To find the biaxial strain in its plane that brings the mean nearest-neighbour distance of WSeS (single layer) to 2.4585 Å, within a tolerance of 0.0010 Å, a sequence of PBE calculations was run with VASP 6.6.1. Calculations are available only at -1, 0, +1 and +2 %, so the answer has to be drawn from these settings.

The first run, at 0 %, gives 2.4657 Å. The result so far was too high, and since stretching a crystal usually moves its atoms apart, the next run used −1 %, which gave 2.4592 Å. The result is therefore close enough to the target, and the search concluded after two runs.